A Young's modulus of 60 GPa, within 10 GPa, is the target of this search among 10 crystals that contain aluminium. For each candidate, the Young's modulus is obtained from a separate PET-MAD-S 1.6+D3(BJ) calculation in UPET. Earlier calculations provide the formation energy for each candidate. These values are collected below.

```
candidate,structure,formation energy (eV/atom)
Sc4AlGa2InN8,Cm,-1.3773
AlGa3TlSb5,R3m,-0.1303
Sc4AlGaIn2N8,Cm,-1.3360
Al6SbAsP4,Pm,-0.5707
AlGaB2N4,Amm2,-0.9590
Al4GaAs5,Imm2,-0.5655
ScAlB2N4,Pm,-1.1843
Y6AlGaN8,C2/m,-1.6746
Li2Al2TeSe3,C2,-1.1543
Al2Cu2SeS3,C2,-0.9484
```

Among crystals that contain aluminium, earlier results show that the Young's modulus is mostly lower where the formation energy is higher. The candidates are chosen with this in mind.

For Al2Cu2SeS3, the first candidate, the calculated Young's modulus is 85 GPa. This result is above the target, so a crystal with a higher formation energy is taken next: Al6SbAsP4, whose formation energy is -0.5707 eV/atom. It gives 104 GPa. The result for Al6SbAsP4 moved away from the target, contrary to the rule of thumb, which shows that the formation energy is not the only factor. The search is continued. A higher formation energy is sought in the next candidate because the last result lies above the target. This leads to Al4GaAs5, with -0.5655 eV/atom, which gives 101 GPa. A higher formation energy is sought in the next candidate because the last result lies above the target. This leads to AlGa3TlSb5, with -0.1303 eV/atom, which gives 62 GPa. The search is complete after four runs: AlGa3TlSb5 gives 62 GPa, which meets the target of 60 GPa.